The task is to find the pressure at which Ge13Pb3 (P3m1) has a lattice parameter a of 4.21 Å, to within 0.01 Å. Calculations with PET-OMat-S, run in UPET, are used for this. Runs can be carried out at 0, 1, 2 and 4 GPa, and at no other setting.

We begin at 0 GPa, which yields 4.24 Å. So far the value is too high. It is known that pressure usually shortens the lattice parameters. The search therefore moves to 1 GPa, with the result 4.21 Å. This is within the tolerance, so the search ends.